The biaxial strain in the (001) plane is sought at which the band gap of Ba4Sn5PbO15 (P4/mmm) reaches 0.61 eV, within 0.03 eV. This is answered by calculations with PBE in VASP. Runs are possible only at -2, -1, 0, +1 and +2 %.

A first run at 0 % gives 0.48 eV.

This is too low. From one run, the direction is not known. So a second run is made at -1 %. It gives 0.63 eV.

The tolerance is met, so no further runs are needed.

An interpolation between the runs places exactly 0.61 eV at about -0.87 %.